The question: which of 10 films with (001) faces that contain tungsten has a surface energy of 1.526 J/m², within 0.100 J/m²? The surface energy is calculated with SevenNet-l3i5 in SevenNet 0.13.0, for one candidate at a time.

Earlier calculations give the mean nearest-neighbour distance of each candidate. They are listed below.

| candidate | crystal structure | film | mean nearest-neighbour distance (Å) |
|---|---|---|---|
| WP(001) | Pnma | 6.3 Å | 2.469 |
| TiW2(001) | Fmmm | 13.3 Å | 2.680 |
| TaW2(001) | Fmmm | 13.5 Å | 2.700 |
| ZnWO4(001) | P2/c | 5.0 Å | 1.831 |
| WMo2Si2Ge4(001) | C2/m | 12.5 Å | 2.610 |
| NiWO4(001) | P2/c | 7.4 Å | 1.868 |
| W(001) | bcc | 9.5 Å | 2.691 |
| W2MoSi6(001) | C222 | 13.3 Å | 2.529 |
| ReW2(001) | Fmmm | 13.3 Å | 2.663 |
| Ti2NbWO8(001) | Immm | 10.2 Å | 1.931 |

Among films with (001) faces that contain tungsten, a larger mean nearest-neighbour distance mostly goes with a higher surface energy. We use this to choose the next candidate.

First up is TiW2(001), with a result of 2.953 J/m². A smaller mean nearest-neighbour distance should bring the value down. So we try WP(001), at 2.469 Å. The result is 1.627 J/m². Too high. The next candidate should have a smaller mean nearest-neighbour distance. We take Ti2NbWO8(001) (1.931 Å), which gives 0.607 J/m². No match, then. The mean nearest-neighbour distance of the wanted crystal ought to lie between 1.931 Å and 2.469 Å. That follows from the results and from the rule that guided the search. Yet none of the remaining candidates has a mean nearest-neighbour distance in that range. The best result was for WP(001): 1.627 J/m².